Which of 8 crystals of space group I4/mcm has a volume per atom of 13.83 Å³, within 0.80 Å³? We calculate the volume per atom one candidate at a time with LDA in SIESTA.

We list the known mean atomic mass for each candidate here.

| candidate | mean atomic mass (u) |
|---|---|
| InTlTe2 | 143.6 |
| MgZrO3 | 32.7 |
| KInTe2 | 102.3 |
| ScInO3 | 41.6 |
| MgTiO3 | 24.0 |
| MgHfO3 | 50.2 |
| Ti2Fe | 50.5 |
| ZnPbSe2 | 107.6 |

In earlier results for crystals of space group I4/mcm, candidates with a higher mean atomic mass were mostly those with a larger volume per atom. This informs which one we try next. The first candidate is MgHfO3, with a volume per atom of 11.80 Å³. The result is below the target. Next is Ti2Fe, with a higher mean atomic mass of 50.5 u, giving 14.00 Å³. The search ends here, since this crystal is the one that matches 13.83 Å³.